We are looking for a crystal among 8 crystals that contain barium whose transverse speed of sound is 1.716 km/s, give or take 0.090 km/s. Each candidate is calculated separately with RPBE in SIESTA.

We already know the mean atomic mass of all candidates. Here it is:

```
candidate,structure,mean atomic mass (u)
Ba2AgAuBi2,P-3m1,166
Ba2TaAlO6,Fm-3m,58
BaAgBi,P6_3/mmc,151
Ba2Hf2S3O3,Fmmm,78
Ba2AgAuBi2,P-6m2,166
BaAuBi,P6_3/mmc,181
Ba2NbAlO6,Fm-3m,49
BaSrHfTiO6,F-43m,55
```

Among crystals that contain barium, a higher mean atomic mass mostly goes with a lower transverse speed of sound, according to earlier results. That helps us decide which candidate to try.

1. Our first candidate, Ba2Hf2S3O3, gives a transverse speed of sound of 3.170 km/s.
2. Since the result is too high, the next candidate should have a higher mean atomic mass. We take BaAgBi (151 u) and get 1.728 km/s.

This is the one we were looking for, found after two runs.